The question was which of 9 crystals that contain molybdenum comes to an elastic constant C11 of 251.3 GPa, within 5.0 GPa. I calculated the elastic constant C11 one candidate at a time with SevenNet-0 in SevenNet 0.13.0. Earlier calculations give the volume per atom for every candidate, and I have collected these in the following table.

| candidate | volume per atom (Å³) |
|---|---|
| WMoN2 (P-3m1) | 10.3 |
| SrMoSnO6 (P312) | 15.0 |
| Hf2MoN3 (P-3m1) | 11.2 |
| MoP (WC type) | 14.6 |
| Nb3Co12Mo (P4/mmm) | 12.1 |
| MoO3 (P4/nmm) | 14.8 |
| HfNbCr2Mo4 (P4/mmm) | 15.9 |
| TaW2Mo (Heusler) | 16.6 |
| Zr3MoN4 (P-6m2) | 11.7 |

In earlier results for crystals that contain molybdenum, the ones with a larger volume per atom mostly have a lower elastic constant C11, so I picked candidates with that in mind.

To begin with I took Nb3Co12Mo, which gave 274.3 GPa. That is too high, so next I took a crystal with a larger volume per atom: MoP, whose volume per atom is 14.6 Å³. It gave 268.4 GPa. To bring the value down, the next candidate needed a larger volume per atom, so I took MoO3 (14.8 Å³), which gave 254.0 GPa. That matches 251.3 GPa, so this crystal is the one the search was after.